Among 8 crystals of space group I-42m, we look for an effective electron mass of 0.19 mₑ, allowing 0.02 mₑ. Candidates are calculated one after another with r2SCAN-L in VASP. For each candidate, the band gap is already known from earlier calculations:

| candidate | band gap (eV) |
|---|---|
| Li3PO4 | 6.4 |
| Mg2AlCuS4 | 2.5 |
| Mg2ScCuS4 | 2.1 |
| AlCd2AgS4 | 1.6 |
| Li3BiO4 | 1.5 |
| Mg2InCuS4 | 1.4 |
| Ga2CdSiAs4 | 0.6 |
| Zn2AlAgS4 | 2.2 |

Since earlier results for crystals of space group I-42m mostly pair a larger band gap with a larger effective electron mass, we choose candidates accordingly. Our first calculation, for Li3PO4, yields 0.62 mₑ. The result is above the target. Next is Mg2AlCuS4, with a smaller band gap of 2.5 eV, giving 0.26 mₑ. A straight line through the last two results puts the target at a band gap of about 1.7 eV. The closest remaining candidate is AlCd2AgS4 (1.6 eV), which gives 0.20 mₑ. The search ends here, since this crystal is the one that matches 0.19 mₑ.